Which of 8 crystals of three elements has a density of states at the Fermi level of 0.12 states/eV per atom, give or take 0.01 states/eV per atom? To answer this, we calculate the density of states at the Fermi level of one candidate after another, using revPBE in SIESTA. Before these calculations, all structures were relaxed with a different method, PBEsol. The following table shows the known mean atomic mass of all candidates.

```
candidate       mean atomic mass (u)
CrSbO3 (P4mm)                  44.35
TaNbSi2 (R-3m)                 82.51
TiTaSi2 (R-3m)                 71.25
CoSbO3 (P4mm)                  45.74
ZrTaSi2 (R-3m)                 82.09
HfTaSi2 (R-3m)                103.90
TaVSi2 (R-3m)                  72.02
NiSbO3 (P4mm)                  45.69
```

Among crystals of three elements, earlier results show that the density of states at the Fermi level is mostly higher when the mean atomic mass is higher, which gives us a sensible order in which to test the candidates.

As a first candidate we take ZrTaSi2, which gives 0.61 states/eV per atom.

Since we are above the target, the next candidate should have a lower mean atomic mass. We choose CrSbO3, whose mean atomic mass is 44.35 u, and get 0.12 states/eV per atom.

With this result the search is over, because this crystal is the one being sought.